I search for the share of O replaced by Se that brings the mean nearest-neighbour distance of Li2O (antifluorite) to 2.29 Å ± 0.03 Å, calculating with PBEsol in Quantum ESPRESSO 7.5. Runs are available at 0, 25, 75 and 100 % and at no other settings.

At 100 %, the result is 2.57 Å.

My first run used the setting at one end of the range, and its result came out too high. That leaves only settings on one side, so I ran 25 % next, which gives 2.12 Å.

The linear estimate from the last two runs is about 53 %. I run the closest setting, 75 %, and get 2.30 Å.

It matches the target of 2.29 Å within the tolerance. Search complete.